Among 11 films with (11-20) faces that contain phosphorus, find one with an ionisation energy of 5.54 eV (tolerance 0.05 eV). Calculations: r2SCAN in GPAW, one candidate per run. Previous calculations provide the band gap for each candidate, listed below.

```
candidate       crystal structure    film  band gap (eV)
Al2SbP(11-20)                 R3m   4.1 Å           2.18
AlP(11-20)               wurtzite   3.9 Å           2.58
AlInAsP(11-20)               P3m1   8.2 Å           2.02
Ca2PI(11-20)                 R-3m   8.6 Å           1.89
Ga2AsP(11-20)                 R3m   4.0 Å           2.16
B2PN(11-20)                   R3m   7.2 Å           0.53
CaZn2P2(11-20)              P-3m1   4.0 Å           1.99
AlInSbP(11-20)                R3m  10.7 Å           1.11
B3AsP2(11-20)                P3m1   6.5 Å           0.83
CaCd2P2(11-20)              P-3m1   8.6 Å           1.07
In3AsP2(11-20)               P3m1   4.2 Å           2.01
```

For films with (11-20) faces that contain phosphorus, previous calculations show band gap and ionisation energy mostly rising together: a larger band gap, a higher ionisation energy. The choice follows from that.

Starting with CaZn2P2(11-20): 4.70 eV.

Too low. A larger band gap should help, so the next candidate is Al2SbP(11-20), with a band gap of 2.18 eV. It gives 5.79 eV.

A straight line through the last two results puts the target at a band gap of about 2.14 eV. Closest among those left is Ga2AsP(11-20) (2.16 eV), which gives 5.70 eV.

Since the value is too high, the next candidate is In3AsP2(11-20), whose band gap is smaller (2.01 eV). Result: 5.51 eV.

That is the one, so no further candidates need to be checked.